# Tuning the volume per atom of Si5Ge2Sn (P3m1) by biaxial strain in the (0001) plane

At which biaxial strain in the (0001) plane does the volume per atom of Si5Ge2Sn (P3m1) come to 22.112 Å³, within 0.050 Å³? I settle this with revTPSS calculations in VASP 6.6.1. The protocol allows runs at -1.6, -0.8, 0, +0.8 and +1.6 % and at no other settings.

Run 1 is at 0 %. It gives 21.846 Å³. The last run left the value too low. Given that stretching a crystal usually gives it more volume, the next setting should be +1.6 %. With it I get 22.394 Å³.

I estimate the target at about +0.78 % with a straight line through the previous two runs. Running at +0.8 %, the nearest setting, I obtain 22.118 Å³. The result lies within the tolerance. I end the search after three runs.

The following table records each of the runs above, in the order in which they were made.

| strain (%) | volume per atom (Å³) |
|---|---|
| 0 | 21.846 |
| 1.6 | 22.394 |
| 0.8 | 22.118 |